## Finding the biaxial strain in the (0001) plane that gives LiPb2BiO6 (R3) a chosen mean nearest-neighbour distance

At which biaxial strain in the (0001) plane does LiPb2BiO6 (R3) reach a mean nearest-neighbour distance of 2.1934 Å, within 0.0005 Å? We determine this by vdW-DF-C09 calculations with SIESTA 5.4.2. No settings other than -1.5, -1, -0.5 and 0 % can be used for a run.

Run 1 is made at 0 %. Result: 2.2009 Å.

Known from physics: stretching a crystal usually moves its atoms apart. With the current value too high, the search moves to -0.5 % and obtains 2.1969 Å.

From a linear estimate through the two most recent runs, the target should lie at about -0.94 %. The next run is at -1 %, the nearest available setting, and gives 2.1934 Å.

Since this value is within the tolerance, we stop here, after three runs.

All of the runs discussed so far are gathered below, in the order in which they were made.

| strain (%) | mean nearest-neighbour distance (Å) |
|---|---|
| 0 | 2.2009 |
| -0.5 | 2.1969 |
| -1 | 2.1934 |